For PbTe (rock salt), the aim is a band gap of 0.26 eV, within 0.01 eV. The question is what share of Pb replaced by Sn gets there, and HSE06 calculations in the unnamed code answer it. The search is confined to 0, 25, 50, 75 and 100 %, as these are the only settings at which runs can be made.

Starting at 50 %, the calculation gives 0.33 eV.

Too high, then. To learn which way the value moves, a second calculation at 75 % follows, and it yields 0.26 eV. That meets the target within the tolerance, so no further runs are needed.